Which of 8 crystals of two elements has a transverse speed of sound of 2.759 km/s, within 0.100 km/s? I calculated the transverse speed of sound with rev-vdW-DF2 in CP2K 2026.2, one candidate at a time.

The following table shows, for every candidate, the volume per atom known from earlier calculations.

| candidate | structure | volume per atom (Å³) |
|---|---|---|
| InN | wurtzite | 16.2 |
| LuH2 | fluorite | 10.3 |
| LuGa3 | Cu3Au type | 18.3 |
| ScB2 | P6/mmm | 9.9 |
| ZrC | rock salt | 12.9 |
| TaB2 | P6/mmm | 9.1 |
| ScAg | CsCl type | 19.9 |
| GaN | zinc blende | 11.8 |

I relied on a trend seen in earlier results for crystals of two elements: where the volume per atom is larger, the transverse speed of sound mostly falls. For the first candidate, ScAg, the transverse speed of sound is 2.172 km/s. The result lies below the target, so the next candidate was LuGa3, with a smaller volume per atom of 18.3 Å³. Its result is 2.103 km/s. The result for LuGa3 moved away from the target, against the rule of thumb, so the volume per atom is not all that counts. I continue the search. Since the result is too low, the next candidate has a smaller volume per atom. I chose ZrC (12.9 Å³), which gives 5.039 km/s. A straight line through the last two results puts the target at a volume per atom of about 17.1 Å³. Of the remaining candidates, InN comes nearest, at 16.2 Å³. It gives 2.769 km/s. This is the crystal sought, with a value that matches 2.759 km/s within the tolerance.